**Searching among crystals with the rock-salt structure for a wanted electron–phonon coupling constant**

Here we search 8 crystals with the rock-salt structure for one with an electron–phonon coupling constant of 0.68, with a tolerance of 0.02. Each step is a PBEsol calculation in the unnamed plane-wave code for a single candidate. Earlier calculations give the density of states at the Fermi level for every candidate, as shown in the following table.

| candidate | DOS at the Fermi level (states/eV per atom) |
|---|---|
| ScSb | 0.176 |
| ZrC | 0.150 |
| HfC | 0.151 |
| TiN | 0.409 |
| ZrN | 0.335 |
| ScP | 0.126 |
| ScAs | 0.131 |
| TiC | 0.153 |

A useful pattern from earlier results: among crystals with the rock-salt structure, a higher density of states at the Fermi level mostly comes with a larger electron–phonon coupling constant. We will use this as a guide.

First up is TiC, for which we obtain 0.19. The result is below the target. Following the rule of thumb, we move to a higher density of states at the Fermi level and choose ZrN (0.335 states/eV per atom), which gives 0.69. This lies within the tolerance, so the search ends with this crystal.